Our task is to find, among 11 crystals that contain copper, a crystal whose volume per atom equals 10.5 Å³ within 0.3 Å³. Calculations with PBE in Quantum ESPRESSO are carried out for one candidate at a time. Each candidate's mean atomic mass is known already, and the table below lists it.

| candidate | mean atomic mass (u) |
|---|---|
| Cu7AuO4 (C2/m) | 59 |
| In2CuO4 (spinel) | 51 |
| Zn3Cu2Au7 (P-62m) | 142 |
| Ni7Cu (Fm-3m) | 59 |
| HfCu (WC type) | 121 |
| Al2NiCu (R3m) | 44 |
| Al2GaIn3Cu6O12 (P-31m) | 43 |
| Mn3Cu2O5 (R-3m) | 37 |
| Ba2CuSb2O6 (I4/mmm) | 62 |
| In2Cu (antifluorite) | 98 |
| KNaCu2Mo2N4 (P-42m) | 44 |

The choice is guided by a tendency seen in earlier results for crystals that contain copper: a higher mean atomic mass mostly goes with a larger volume per atom.

The first candidate is Ba2CuSb2O6. Its volume per atom comes out as 16.7 Å³. This is too high, so a crystal with a lower mean atomic mass is taken next: Mn3Cu2O5, with a mean atomic mass of 37 u. It gives 10.4 Å³. The result matches the target of 10.5 Å³ within the tolerance, so this is the crystal we were looking for.